## Locating the biaxial strain in the (0001) plane at which ZrIN (R-3m) reached the desired band gap

In this section, the biaxial strain in the (0001) plane was sought at which the band gap of ZrIN (R-3m) reached 0.53 eV to within 0.01 eV. The runs were made with LDA in Quantum ESPRESSO 7.5. The atomic positions and cells had been relaxed with PBE+D3(BJ) before the present calculations were made. Only the settings -1.5, -1, -0.5 and 0 % were open to calculation.

The first run, at 0 %, gave 0.60 eV. The first run used the extreme setting at one end of the available range, and its value was already too high. Only settings on one side of it could therefore bring the value down, and the next run used -0.5 %, which gave 0.57 eV. A straight line through the two most recent runs met the target at roughly -1.17 %. Since -1 % was the nearest available setting, it was taken next. It gave 0.53 eV. With this value inside the tolerance, the search was complete after three runs.